# Looking through crystals of three elements for the right density

Among 9 crystals of three elements, we are looking for a density of 10.95 g/cm³, within 0.30 g/cm³, calculating one candidate after another with LDA in SIESTA 5.4.2. For guidance we have the mean atomic mass of all candidates, as follows:

```
candidate  structure  mean atomic mass (u)
Cu2BrCl        P-4m2                  60.6
W3Si4Ge2          Cm                  89.9
Sc2AlN3         Immm                  26.5
Cu2PtO4       I4_1/a                  55.2
GeSnTe2       P4/mmm                 111.6
ZnCd3Se4       P-43m                  89.8
WMoGe2          P2_1                 106.3
Sb3O7F          Cmmm                  45.1
ZnNiPt2         C2/m                 128.6
```

Among crystals of three elements, a higher mean atomic mass has mostly gone with a higher density in earlier results, so that is our guide here.

We began with ZnNiPt2, whose density comes out at 16.20 g/cm³.

The result is above the target, so the next pick has a lower mean atomic mass. That is W3Si4Ge2, with 89.9 u, and it gives 10.91 g/cm³.

With that, we have found the crystal we wanted, and no further candidates need checking.